Target: a work function of 4.874 eV, within 0.010 eV. The candidates are 9 films with (11-20) faces that contain silicon. We run PBE calculations in VASP, one crystal after another. The mean nearest-neighbour distance of every candidate is already known from earlier calculations. Here they are.

```
candidate          crystal structure                    film  mean nearest-neighbour distance (Å)
CuSi2P3(11-20)                  P3m1                   5.6 Å                               2.2342
Si5C(11-20)                        –  7 Å, Si at the surface                               2.1086
CaSi2(11-20)                       –  8 Å, Ca at the surface                               2.6525
Co2NiSiGe(11-20)               P-6m2                   5.7 Å                               2.3376
Si3GeSnC3(11-20)                P3m1                   8.5 Å                               1.9570
Si4GePb(11-20)                  P3m1                   4.1 Å                               2.4192
CoNiSi4(11-20)                  R-3m                   5.7 Å                               2.3135
TiTaSi2(11-20)                  R-3m                   7.2 Å                               2.5133
Ni2Ru2SiGe(11-20)               P3m1                   6.2 Å                               2.4272
```

In earlier results for films with (11-20) faces that contain silicon, candidates whose mean nearest-neighbour distance is larger mostly have a work function that is smaller. We rely on this when choosing. First up is Ni2Ru2SiGe(11-20), with a work function of 4.820 eV. Too low. We move to a smaller mean nearest-neighbour distance and try Si4GePb(11-20) (2.4192 Å). The result is 4.546 eV. The rule of thumb fails for Si4GePb(11-20). Its result moved away from the target, so the mean nearest-neighbour distance is not the whole story. Since the value is too low, we look for a smaller mean nearest-neighbour distance. CuSi2P3(11-20) has 2.2342 Å. It gives 5.126 eV. Drawing a straight line through the last two results gives a mean nearest-neighbour distance of about 2.3146 Å. We pick CoNiSi4(11-20), whose mean nearest-neighbour distance of 2.3135 Å is closest. It gives 4.878 eV. This crystal matches the target within the tolerance. The search is done.